## Finding the strain along [010] under uniaxial stress at which Sn2SeS3 (Pmc2_1) reaches a target volume per atom

To answer at which strain along [010] under uniaxial stress the volume per atom of Sn2SeS3 (Pmc2_1) reaches 24.136 Å³ within 0.020 Å³, runs with SevenNet-l3i5+D3(BJ) in SevenNet are carried out. Within this work, runs are possible at -1.2, 0, +1.2 and +2.4 % and at no other settings.

Starting at 0 %, the calculation gives 23.915 Å³.

It is known that stretching a crystal usually gives it more volume. With the present value too low, the next run therefore uses +2.4 %, which yields 24.137 Å³.

This is within the tolerance, so the search ends here.